**Selecting from crystals that contain gallium a crystal of given band gap**

Among 15 crystals that contain gallium, we seek one whose band gap is 0.790 eV within 0.100 eV, calculating candidates one by one with WC in GPAW 26.7.0. The calculations start from structures that had been relaxed with PBEsol.

The mean atomic mass is already known for every candidate and is listed in the following table.

\begin{tabular}{lrr}
\hline
candidate & structure & mean atomic mass (u) \\
\hline
AlGa5N6 & R3 & 38 \\
AlGa3In2Sb6 & P3m1 & 100 \\
GaInSbAs & Cm & 95 \\
Ga4Sb2AsP & I-42m & 79 \\
AlGaO3 & C2/m & 29 \\
Al2GaSbN4 & Pm & 38 \\
AlGaPN & P3m1 & 35 \\
Al2GaInN4 & P-42m & 37 \\
Al2GaSb2As & Imm2 & 74 \\
MgGa3InCdO8 & R3m & 42 \\
Ga3As2P & Pmn2\_1 & 65 \\
Al4GaP5 & Cm & 33 \\
GaCo4Ni3 & P4/mmm & 60 \\
LiGaO2 & Pna2\_1 & 27 \\
YGaSn & P-62m & 92 \\
\hline
\end{tabular}

Which candidate to try is decided with reference to crystals that contain gallium, for which earlier work shows that a higher mean atomic mass is mostly accompanied by a smaller band gap.

Starting with LiGaO2, one obtains a band gap of 3.332 eV. The value lies above the target, and Ga4Sb2AsP, whose mean atomic mass of 79 u is higher, is tried next. The result is 0.000 eV. On a linear estimate from the last two results, the target corresponds to a mean atomic mass of roughly 67 u. The closest remaining candidate is Ga3As2P, at 65 u, which yields 0.806 eV. The result agrees with the target of 0.790 eV to within the tolerance, so this crystal is the one required.